The pressure that gives ZrNCl (R-3m) a chosen mean nearest-neighbour distance

The task is to find a pressure for ZrNCl (R-3m). At that pressure, the mean nearest-neighbour distance should be 2.3296 Å, within 0.0020 Å. Calculations with optB88-vdW in CP2K 2026.2 answer this. The settings at which a calculation may be performed are restricted to 0, 1.5, 3, 4.5 and 6 GPa.

A first calculation at 0 GPa gives 2.3457 Å. So far the result was too high. It is known that pressure usually brings the atoms closer together. That pointed to 1.5 GPa as the next setting. The run gave 2.3373 Å. A linear estimate puts the target near 2.9 GPa. The nearest setting available is 3 GPa. There the result is 2.3295 Å. The value is close enough to the target. No further runs are needed.